We search 10 crystals that contain lanthanum for a formation energy of -0.54 eV/atom. The tolerance is 0.10 eV/atom. Candidates are calculated one at a time with PBE in the unnamed code. Earlier calculations give the mean nearest-neighbour distance of each candidate. The table lists these values.

```
candidate             mean nearest-neighbour distance (Å)
CsLaZr2O6 (Amm2)                                   2.2128
CsLaZrHfO6 (Amm2)                                  2.2115
K2La2Zr3SnO12 (I4mm)                               2.2245
La2Al2InSb (Imm2)                                  2.8909
La2ScGaO6 (P-6m2)                                  2.0878
La2ScAl3O9 (P-3m1)                                 2.0246
KLaZrTiO6 (P2/m)                                   2.1344
LaZn3Si2 (P6/mmm)                                  2.7025
LaSb2 (Cmce)                                       3.0730
La2O3 (Ia-3)                                       2.4276
```

For crystals that contain lanthanum, mean nearest-neighbour distance and formation energy tend to rise together. A larger mean nearest-neighbour distance mostly means a higher formation energy. This trend steers the search.

Starting with CsLaZr2O6, we obtain -3.12 eV/atom. The last result is too low. So the next candidate has a larger mean nearest-neighbour distance: La2Al2InSb, at 2.8909 Å. It gives -0.56 eV/atom. This is the crystal we wanted. No further candidates are needed.